## Strain along [0001] under uniaxial stress and the band gap of Rb4VGaF12 (P-3m1)

The aim is to find the strain along [0001] under uniaxial stress for which Rb4VGaF12 (P-3m1) has a band gap of 1.122 eV, to within 0.006 eV. Calculations with PBE, carried out in CP2K 2026.2, serve this purpose. The crystal structures used in these calculations had previously been relaxed with PBEsol. Results can be obtained at -3, -1.5, 0, +1.5 and +3 %, and at no other settings.

At +3 %, the first run produces a value of 1.197 eV. At the limit of the range the value obtained was higher than required. The search therefore moves inward to +1.5 %, for which the calculation gives 1.151 eV. A straight line through the last two runs reaches the target at about +0.6 %. The nearest available setting is 0 %, which gives 1.118 eV. This agrees with the target within the tolerance, so no further calculation is required.